### Finding the biaxial strain in the (001) plane that gives CoRu5Sn6 (C2/m) a chosen in-plane stress

The task is to find the biaxial strain in the (001) plane at which CoRu5Sn6 (C2/m) has an in-plane stress of 1.73 GPa, within 0.40 GPa, using PBEsol in the unnamed plane-wave code. Calculations are available only at -2.4, -1.2, +1.2 and +2.4 %.

A first run at -1.2 % yields -2.06 GPa.
So far the result is too low, and more stretching needs more tensile stress. The search therefore continues with +2.4 %, giving 3.68 GPa.
Through the last two results, a straight line meets the target at about +1.2 %, so the next run is at +1.2 %. It gives 1.94 GPa.
This is within the tolerance, so the search ends after three runs.